This memo tracks a search over 10 crystals of space group Pm. Target minimum direct gap: 2.332 eV, within 0.060 eV. Runs use SCAN in GPAW 26.7.0, one crystal at a time. Structures were not relaxed in these runs. They had been relaxed earlier with PBEsol.

The table lists the known mean atomic mass of each candidate.

| candidate | mean atomic mass (u) |
|---|---|
| ZnCd3Te2Se2 | 101.97 |
| Al3Ga3In2N8 | 39.49 |
| ZnCd3S4 | 66.36 |
| Mg2ZnCdSe4 | 67.79 |
| Mg2ZnCdTe4 | 92.10 |
| ScAl2InN4 | 33.72 |
| ScInN2 | 46.95 |
| InAlN2 | 42.45 |
| Al5Ga2InAs6P2 | 56.29 |
| Al5Ga2InSb2As6 | 67.64 |

Earlier results on crystals of space group Pm are used here. In that group, the minimum direct gap is mostly smaller where the mean atomic mass is higher. We start with ZnCd3Te2Se2. Result: 0.814 eV. The result is below target. We move to a lower mean atomic mass and pick InAlN2 (42.45 u). Result: 2.308 eV. This is the crystal that was looked for. The search ends after two runs.